### Locating a desired lattice parameter a among crystals of space group R-3c that contain sulfur

Among 9 crystals of space group R-3c that contain sulfur, one with a lattice parameter a of 5.77 Å, within 0.04 Å, was sought by calculating candidates in sequence with VASP and r2SCAN.

The search draws on the known mean atomic mass of each candidate, given in this table.

```
candidate  mean atomic mass (u)
SO3                          20
In2S3                        65
CdCS3                        44
LaAlS3                       52
LaCrS3                       57
TeS3                         56
ZnCS3                        35
Fe2S3                        42
Lu2S3                        89
```

Earlier results show a tendency among crystals of space group R-3c that contain sulfur: a higher mean atomic mass mostly goes with a larger lattice parameter a. This served as a guide for the choice.

I began with CdCS3, which gave 6.03 Å. As the result was above the target, the next candidate needed a lower mean atomic mass. ZnCS3, with 35 u, gave 5.75 Å. Its value matches the target of 5.77 Å within the tolerance, so this is the crystal I was looking for.